**Matching a wanted maximum atomic spin moment for FeBiI (Pmn2_1) by adjusting the strain along [001] under uniaxial stress**

Question: at which strain along [001] under uniaxial stress does the maximum atomic spin moment of FeBiI (Pmn2_1) reach 1.823 μB, within 0.004 μB? We answer it with calculations using PBEsol in VASP 6.6.1. The available settings are -2.25, -1.5, -0.75 and 0 %. There are no runs at any other setting.

We start at 0 %. That gives 1.849 μB. Too high at an extreme setting means the search can only move one way. The next run uses −1.5 % and returns 1.796 μB.

A linear estimate from the last two runs gives about −0.74 %. The closest available setting is −0.75 %, and it gives 1.823 μB. That is close enough to 1.823 μB, within the tolerance, so the search ends after three runs.

The table below repeats each run from the text above, in chronological order.

| strain (%) | max. spin moment of an atom (μB) |
|---|---|
| 0 | 1.849 |
| −1.5 | 1.796 |
| −0.75 | 1.823 |